## Target strain normal to the plane for SiGe (Cm): scan of biaxial strain in the (001) plane

At which biaxial strain in the (001) plane does the strain normal to the plane of SiGe (Cm) reach 0.55 % within 0.10 %? Determined by calculations with GFN1-xTB in tblite. Only the settings -1.6, -0.8, +0.8 and +1.6 % are available for runs.

Run 1 at -1.6 %: 1.06 %. The result is too high, and a crystal that is stretched in a plane usually gets thinner across it. The search therefore continues with -0.8 %, giving 0.52 %. That matches 0.55 % within tolerance, and the search stops here, after two runs.